## Finding the pressure that sets the mean nearest-neighbour distance of In2Ni3Cu (P-6m2)

For In2Ni3Cu (P-6m2) we seek the pressure that brings its mean nearest-neighbour distance to 2.5251 Å, allowing a tolerance of 0.0030 Å. The calculations are run with PET-OMat-S in UPET. The settings at which a run can be made are 0, 3, 6 and 12 GPa, and none besides.

At 0 GPa the calculation gives 2.5448 Å. Our value is too high at this stage. Since pressure usually brings the atoms closer together, the next setting to try is 6 GPa, and it gives 2.5092 Å. From a linear estimate, about 3.3 GPa should hit the target. The closest available setting is 3 GPa, and its result is 2.5260 Å. We are within the tolerance, so the search is complete.